This search targets a volume per atom of 35.96 Å³, within 0.01 Å³, for MgCdHg2Te4 (Pmm2). The variable is the strain along [001] under uniaxial stress, and PBE calculations in VASP supply each value. Only the settings -1.5, -0.75, 0, +0.75 and +1.5 % enter the calculations, so the answer must come from among them.

We begin at 0 % and obtain 36.08 Å³. The value so far is too high. Since stretching a crystal usually gives it more volume, the search moves to -1.5 %, which gives 35.96 Å³. The value now falls within the tolerance, which ends the search after two runs.